**TiCrCN (R3m): the biaxial strain in the (0001) plane required for a given net spin moment per atom**

Calculations with WC in FLEUR were used to find the biaxial strain in the (0001) plane at which TiCrCN (R3m) has a net spin moment per atom of 0.436 μB, within 0.010 μB. Before these calculations, the structures were relaxed with PBEsol. The settings at which runs are possible are limited to -2, -1, 0, +1 and +2 %.

At 0 %, the first run gave 0.391 μB. Too low a value was obtained, and one run does not show which way to go. A second run at +1 % gave 0.438 μB. The target of 0.436 μB is met within the tolerance, so no further runs were needed.